Which biaxial strain in its plane brings the band gap of W2TeSe3 (single layer) to 0.852 eV? We accept anything within 0.020 eV. To find out, we run r2SCAN+SOC in VASP. The catch is that runs exist for 0, +0.8, +1.6 and +3.2 % and for nothing in between.

We start at 0 %. The result is 1.180 eV. With the extreme setting yielding an excessive value in the first run, the remaining candidates all lie on a single side. The subsequent calculation at +0.8 % returns 1.092 eV.

The last two runs define a straight line. That line reaches the target around +2.98 %. So we go to +3.2 %, which gives 0.852 eV. This meets the target 0.852 eV within the tolerance. No more runs are needed.